### Screening films with (001) faces that contain antimony for a wanted surface energy

Which of these 17 films with (001) faces that contain antimony has a surface energy of 0.786 J/m², give or take 0.020 J/m²? We go through them one by one, computing the surface energy with PET-OMat-S in UPET.

From earlier calculations we already know the mean nearest-neighbour distance of each candidate, which is listed here:

| candidate | crystal structure | film | mean nearest-neighbour distance (Å) |
|---|---|---|---|
| CdNiSb4(001) | P2_1/c | 9.9 Å | 2.6442 |
| PdSb2(001) | Pa-3 | 12.9 Å | 2.6585 |
| Ni2PdSb4(001) | C2/m | 5.3 Å | 2.6135 |
| CoSbS(001) | P2_13 | 11.7 Å | 2.3245 |
| FeSb2(001) | Pnnm | 5.0 Å | 2.4468 |
| Ru2Sb2TeS(001) | P2_1 | 18.0 Å | 2.4784 |
| SbO2(001) | C2/c | 3.9 Å | 1.9489 |
| AuSb2(001) | Pa-3 | 6.7 Å | 2.7411 |
| CdSbS2Cl(001) | Pnma | 12.8 Å | 2.5138 |
| GaSb(001) | Pa-3 | 11.3 Å | 2.6551 |
| CoSb2(001) | P2_1/c | 8.8 Å | 2.4775 |
| InSb(001) | Pa-3 | 4.0 Å | 2.8408 |
| PdSbTe(001) | P2_13 | 13.3 Å | 2.6952 |
| PdSbS(001) | P2_13 | 9.4 Å | 2.4965 |
| Cu2Sb(001) | P4/nmm | 18.4 Å | 2.6093 |
| FeSbTe(001) | P2_1/c | 5.9 Å | 2.5967 |
| PdSbSe(001) | P2_13 | 12.6 Å | 2.6267 |

For films with (001) faces that contain antimony, earlier results show that the mean nearest-neighbour distance and the surface energy mostly move in opposite directions, with a larger mean nearest-neighbour distance going along with a lower surface energy, and that guides the search.

Beginning with CdNiSb4(001), we get a surface energy of 0.249 J/m².

We're below the target, so we pick FeSb2(001), whose mean nearest-neighbour distance of 2.4468 Å is smaller. That gives 0.781 J/m².

That settles it: this crystal is the one we were looking for.